**Screening crystals with the half-Heusler structure for a target band gap**

Which of 14 crystals with the half-Heusler structure has a band gap of 3.94 eV, to within 0.20 eV? To answer this, the band gap is calculated candidate by candidate with LAK, using VASP 6.6.1. The starting point is the formation energy of the candidates, taken from earlier calculations and given in the following table.

| candidate | formation energy (eV/atom) |
|---|---|
| MgAgN | 0.27 |
| TaNiSi | -0.25 |
| BaHF | -2.43 |
| TiAlAu | -0.42 |
| NaZnAs | -0.41 |
| TaRuAs | -0.53 |
| CaHF | -2.50 |
| HfNiSi | -0.73 |
| ZrAlAu | -0.58 |
| TaRuP | -0.59 |
| VNiSi | -0.26 |
| TiPtGe | -0.96 |
| MgCuN | -0.04 |
| ZnAuAs | 0.07 |

The choice of candidate follows a trend seen in earlier results for crystals with the half-Heusler structure: where the formation energy is higher, the band gap is mostly smaller.

We begin with TaNiSi, and the calculation gives 0.00 eV. The result is below the target, so we continue with BaHF, a candidate with a lower formation energy (-2.43 eV/atom), and obtain 3.93 eV. That agrees with the target of 3.94 eV closely enough, so this is the crystal in question, and the search stops.